The task is to find the pressure that brings the lattice parameter a of Pd3PtSi2Ge2 (Pm) to 5.6759 Å, within 0.0030 Å. Calculations with r2SCAN in VASP answer it. We restrict the search to 0, 2, 4 and 6 GPa, since the setup allows runs at these settings only.

The first run, at 2 GPa, gives 5.6509 Å. The result so far is too low. Since pressure usually shortens the lattice parameters, the search moves to 0 GPa, which gives 5.6745 Å. This is within the tolerance, so the search ends.